## Finding the right strain along [001] under uniaxial stress for a target density of Si3GeO8 (C2)

Using PET-OMAD-S in UPET 0.3.1, we search for the strain along [001] under uniaxial stress that gives Si3GeO8 (C2) a density of 2.708 g/cm³, within a tolerance of 0.005 g/cm³. Only the settings -3, -2, -1 and 0 % can actually be computed here.

We start at 0 % and get 2.677 g/cm³.

The current value is too low. From physics, stretching a crystal usually lowers its density, so the search moves on to −1 %. The result is 2.708 g/cm³.

This is within the tolerance, and no further runs are needed.